Which biaxial strain in the (0001) plane gives VMoSeS3 (P3m1) the density we want?

We want to know at which biaxial strain in the (0001) plane the density of VMoSeS3 (P3m1) comes to 5.228 g/cm³, allowing 0.020 g/cm³ either way. PBE+D3(BJ) calculations in VASP will tell us. Keep in mind that runs exist for -3.6, -2.4, -1.2 and 0 % only.

Our first run is at 0 %. The result is 5.123 g/cm³.

So far the value is too low. Since stretching a crystal usually lowers its density, the next run uses -1.2 %, which gives 5.223 g/cm³.

That is close enough to the target of 5.228 g/cm³, and we stop after two runs.